Target: a mean nearest-neighbour distance of 2.39 Å ± 0.04 Å. Candidates: 11 crystals of two elements. Method: LDA+U, Quantum ESPRESSO, one candidate per run.

For each candidate the mean atomic mass is known in advance. The table gives these values.

| candidate | structure | mean atomic mass (u) |
|---|---|---|
| TiS2 | Fd-3m | 37 |
| SiO2 | P4_2/mnm | 20 |
| TiO2 | P4_2/mnm | 27 |
| CuI | zinc blende | 95 |
| TiO2 | I4_1/amd | 27 |
| HfS3 | P2_1/m | 69 |
| MnI2 | CdI2 type | 103 |
| VI2 | CdI2 type | 102 |
| VBr2 | CdI2 type | 70 |
| CuBr | zinc blende | 72 |
| ZnO | wurtzite | 41 |

Among crystals of two elements, earlier calculations indicate that a higher mean atomic mass usually goes with a larger mean nearest-neighbour distance, and the search is guided accordingly.

The first candidate is VI2, and its mean nearest-neighbour distance comes out at 2.82 Å.

Since the value lies above the target, HfS3 is chosen for its lower mean atomic mass of 69 u. Its result is 2.33 Å.

Estimate (straight line through the last two results): mean atomic mass about 73 u. Nearest remaining: CuBr (72 u). Result: 2.41 Å.

This crystal meets the target of 2.39 Å, which concludes the search after three runs.